This section describes how I searched 9 crystals that contain antimony for a longitudinal speed of sound of 5.027 km/s (within 0.100 km/s), computing the longitudinal speed of sound for each candidate in turn with PET-OMat-S+D3(BJ) in UPET 0.3.1.

Each candidate's mean nearest-neighbour distance was already available from earlier calculations. I list them here.

| candidate | structure | mean nearest-neighbour distance (Å) |
|---|---|---|
| Cs5Sr2BiSb2 | I4mm | 3.7217 |
| Ti2GaPt2Sb | I-42d | 2.5741 |
| AlIn3Sb2P2 | Amm2 | 2.5622 |
| B4Sb2AsP | I-42m | 2.0639 |
| Ga3InSb4 | P-43m | 2.6861 |
| CsHgSb | P6_3/mmc | 3.2350 |
| Al4GaSb4As | Cm | 2.5808 |
| Cs5Sr2Bi2Sb | I4mm | 3.7374 |
| Ga3BSbAs3 | Cm | 2.3086 |

Among crystals that contain antimony, a larger mean nearest-neighbour distance has mostly gone with a lower longitudinal speed of sound in earlier results, and I chose candidates accordingly.

The first candidate is Al4GaSb4As, whose longitudinal speed of sound comes out as 4.687 km/s. To raise the result, I turned to Ga3BSbAs3, which has a smaller mean nearest-neighbour distance of 2.3086 Å. Its result is 4.718 km/s. The value is below the target. Moving to a smaller mean nearest-neighbour distance, I calculated B4Sb2AsP, whose mean nearest-neighbour distance is 2.0639 Å, and found 6.810 km/s. Based on the results so far and the rule that guided the search, the crystal I was looking for should have a mean nearest-neighbour distance between 2.0639 Å and 2.3086 Å. None of the candidates I had not yet tried falls in that range, so I ended the search after three runs. The closest result was that of Ga3BSbAs3, with 4.718 km/s.